For MgF2 (fluorite), at which strain along [110] under uniaxial stress does the minimum direct gap come to 6.768 eV within 0.007 eV? This is settled by PBE calculations in VASP. We can run at -3, -2, -1 and 0 % and at no other settings.

At 0 % the calculation returns 6.843 eV. Value too high on the first run, at the limit of the range. With only one side left to try, −1 % is the obvious next step. It returns 6.814 eV. The last two runs, joined by a straight line, point to roughly −2.6 %. Running at −3 %, the nearest available, gives 6.749 eV. Drawing a straight line through the last two points puts the target near −2.4 %. We run the nearest available setting, −2 %, and get 6.783 eV. Search ends without a match. The target of 6.768 eV falls between the results for −3 % and −2 %, adjacent settings, and both miss by more than the tolerance. Best available: −2 %, giving 6.783 eV. Linear interpolation puts the target at roughly −2.4 %.